Which of 14 crystals of three elements has a mean nearest-neighbour distance of 2.63 Å, within 0.04 Å? We calculate the mean nearest-neighbour distance for one candidate at a time, with PET-OMAD-S in UPET. The table gives the known mean atomic mass of each candidate.

\begin{tabular}{lrr}
\hline
candidate & structure & mean atomic mass (u) \\
\hline
CaZn2Ga2 & P4/nmm & 62.1 \\
TiTa2C3 & Immm & 74.3 \\
CaHg2Bi2 & P-3m1 & 171.8 \\
CaMg3C8 & Immm & 17.4 \\
K2As4S7 & C2/c & 46.3 \\
RuBiO3 & R3c & 71.6 \\
HfTa3B8 & P6/mmm & 67.3 \\
In3AsP2 & P3m1 & 80.2 \\
Al2SbAs & F-43m & 62.7 \\
CaAlGe & P-6m2 & 46.6 \\
LaRu2Ge2 & I4/mmm & 97.3 \\
Zr4ZnAg & Cmmm & 89.7 \\
Sn4SeS3 & R-3m & 81.2 \\
Al2BP3 & C222\_1 & 26.3 \\
\hline
\end{tabular}

Earlier results hold a useful hint for crystals of three elements. Those with a higher mean atomic mass tend to have a larger mean nearest-neighbour distance. So the mean atomic mass guides the search. We start with Al2BP3. The result is 2.12 Å. Too low. We need a higher mean atomic mass, so we take TiTa2C3 (74.3 u). It gives 2.19 Å. The result is too low. A crystal with a higher mean atomic mass should help. We choose LaRu2Ge2, at 97.3 u, and get 2.60 Å. This is the crystal we want. It took three runs to find it.